A density of 4.829 g/cm³, within 0.070 g/cm³, is sought among 12 crystals that contain sulfur. For this purpose, the candidates are calculated individually with UPET at the PET-OMat-S+D3(BJ) level.

The mean atomic mass of each candidate is already known and is listed in the following table.

```
candidate,mean atomic mass (u)
Al2Cu2Bi2S3Cl8 (P6_3/m),58
ZrHfS4 (P2_1/m),66
Cd6TeSe2S3 (P31m),88
Sn2Se3S (P-3m1),84
SnS2 (CdI2 type),61
GaAgSeS (I2_12_12_1),72
MgZnCdS3 (P3m1),50
GaIn3Te2S2 (P3m1),92
HfTiS4 (P2/m),59
PtSn2Se4S2 (Cm),90
Ga2SeS (Imm2),63
Sn3Se4S2 (C2/m),82
```

Among crystals that contain sulfur, earlier results indicate that the density is mostly higher where the mean atomic mass is higher. This trend was used in selecting candidates. Starting with GaAgSeS, a value of 5.244 g/cm³ is obtained. As the value exceeds the target, a candidate with a lower mean atomic mass is chosen, namely Ga2SeS (63 u), which yields 4.518 g/cm³. Based on a straight line through the last two values, the target lies at a mean atomic mass of approximately 67 u. The closest candidate not yet calculated is ZrHfS4, at 66 u, and its result is 5.082 g/cm³. The search for a crystal with 4.829 g/cm³ was ended after three runs. The results indicate that such a crystal should have a mean atomic mass between 63 u and 66 u, yet the untried candidates all lie outside this range. The closest result is that of ZrHfS4, 5.082 g/cm³.